Finding the pressure that gives LaS (rock salt) the wanted lattice parameter a

Using PBE+D4 in CP2K, I search for the pressure at which the lattice parameter a of LaS (rock salt) equals 5.722 Å, within 0.006 Å. For this question, I am limited to 0, 2, 4 and 6 GPa.

My first run is at 0 GPa. The result is 5.839 Å. My result is too high at this point. Since pressure usually shortens the lattice parameters, the next setting should be 2 GPa. It gives 5.797 Å.

From the last two runs, a straight line suggests about 5.6 GPa. I take 6 GPa, the nearest available setting, which gives 5.724 Å. This is within the tolerance, so the search ends here.